**The biaxial strain in the (0001) plane at which Cs2Tl2I3Cl3 (R3m) attains a given band gap**

For Cs2Tl2I3Cl3 (R3m), the aim is a band gap of 0.58 eV, within 0.01 eV, by adjusting the biaxial strain in the (0001) plane. Each run is calculated with LDA in CP2K 2026.2. The geometries come from an earlier relaxation with PBEsol. Calculations are available only at -1, -0.5, 0, +0.5 and +1 %.

The search starts at 0 %, which gives 0.50 eV.

The value falls short of the target, and the way to go is not yet known. A run at +1 % gives 0.58 eV. This is close enough to the target, and two runs suffice.